Screening crystals of space group P-6m2 that contain gallium for a target density

Among 9 crystals of space group P-6m2 that contain gallium, the workflow seeks one with a density within 0.10 g/cm³ of 5.85 g/cm³, calculating the density with PBE in VASP 6.6.1 for one candidate at a time.

The mean atomic mass is available for all candidates beforehand:

```
candidate  mean atomic mass (u)
GaAs2                        73
Ga7As                        70
CaGaAs                       62
Ga4SbAs                      79
Al2GaP3                      36
Sc2GaBiO2                    67
ScGa3Te                      76
Ti2Ga3                       61
GaSi2S2                      38
```

The choice is guided by earlier results for crystals of space group P-6m2 that contain gallium: a higher mean atomic mass there mostly comes with a higher density. Starting with Al2GaP3, the result is 3.38 g/cm³. Since the value is too low, the next candidate is Sc2GaBiO2, whose mean atomic mass is higher (67 u). Result: 4.81 g/cm³. This is too low, so the next candidate has a higher mean atomic mass: Ga4SbAs, with 79 u. It gives 5.79 g/cm³. The search stops here, since this crystal matches 5.85 g/cm³.